For K2HBrO (P2_1/m), we seek the biaxial strain in the (001) plane at which the mean nearest-neighbour distance comes to 2.0552 Å within 0.0008 Å, using r2SCAN calculations in VASP 6.6.1. Calculations are available only at -0.5, 0, +0.5 and +1 %, so the answer must be chosen from these settings.

The first run, at 0 %, gives 2.0527 Å. The value so far is too low. Since stretching a crystal usually moves its atoms apart, the next run uses +0.5 %, which gives 2.0568 Å. No available setting meets the target. The results for 0 % and +0.5 %, which are neighbouring settings, bracket 2.0552 Å, but neither lies within the tolerance. The closer is +0.5 %, with 2.0568 Å, and a straight line between the two results reaches 2.0552 Å at about +0.30 %.